### Using the thickness of a film with (110) faces to reach a given mean nearest-neighbour distance for CsRbPtCl6 (F-43m)

The task is to find the thickness of a film with (110) faces at which CsRbPtCl6 (F-43m) has a mean nearest-neighbour distance of 2.5894 Å, within 0.0010 Å. The calculations are carried out with PET-OMat-S in UPET. The runs are restricted to 3.7, 7.4, 11 and 14.7 Å, and no other settings can be used.

The first calculation is made at 14.7 Å and gives 2.6156 Å.
At the extreme setting the value is too high. With no setting further out to try, the search has to continue on the opposite side, and 7.4 Å is the next candidate. Its result is 2.5973 Å.
Not far enough yet, so the next run goes further, to 3.7 Å. The result is 2.5890 Å.
This result is close enough to the target, so no further runs are needed.